We want to know at what biaxial strain in the (001) plane the volume per atom of ScAl2GaP4 (P4/mmm) comes to 17.31 Å³, give or take 0.04 Å³. To find out, we run GFN1-xTB in tblite. The settings we are able to run are 0, +1, +2 and +3 %, and no others.

The first setting is 0 %, which gives 17.06 Å³. It helps to remember that stretching a crystal usually gives it more volume. Our value is too low, so +1 % is the next setting on the right side, and it gives 17.31 Å³. This value is close enough to the target, and we stop after two runs.